For Ti2In3Au3 (Amm2), the task is to tune the pressure until the change in volume per atom is -4.42 % to within 0.20 %. The calculations were done with PBEsol in SIESTA 5.4.2. Runs are limited to 1.5, 3, 4.5 and 6 GPa, and no other settings are available.

I started at 4.5 GPa and got -3.38 %. Too high. With only one point it isn't clear which way to move, so I tried 1.5 GPa next and got -1.22 %. From the last two runs, a linear estimate gives about 5.9 GPa. The next run is at 6 GPa, the closest setting available, and it gives -4.36 %. Good enough, as it's inside the tolerance, and the search ends there.